Dependence of the in-plane stress of AgW6 (Fmmm) on biaxial strain in the (100) plane

We sought the biaxial strain in the (100) plane at which the in-plane stress of AgW6 (Fmmm) reaches -5.895 GPa within 0.500 GPa, using PET-OMAD-S calculations in UPET. Calculations are available only at the following settings: -1.6, -0.8, +0.8 and +1.6 %.

An initial calculation at -0.8 % yields -2.700 GPa. It is known that more stretching needs more tensile stress. As the value so far was too high, the search moved to -1.6 %, where the result was -5.578 GPa. This lies within the tolerance of the target value, and the search therefore stops here.